The question addressed here is at which thickness of a hydrogen-capped film with (0001) faces the band gap of C (P6_3/mmc) reaches 5.70 eV, within 0.02 eV, and calculations with GPAW at the GLLB-SC level are used to answer it. Before these calculations, all structures were relaxed using r2SCAN. It should be kept in mind that the available settings are limited to 6.2, 8.3, 10.4 and 12.5 Å.

A calculation at 12.5 Å provides the starting value of 5.54 eV. A value that is too low at the very end of the range leaves only the settings on one side to be tried, and the search accordingly moved to 10.4 Å, where the result was 5.70 eV. The result is therefore close enough to the target, and the search concluded after two runs.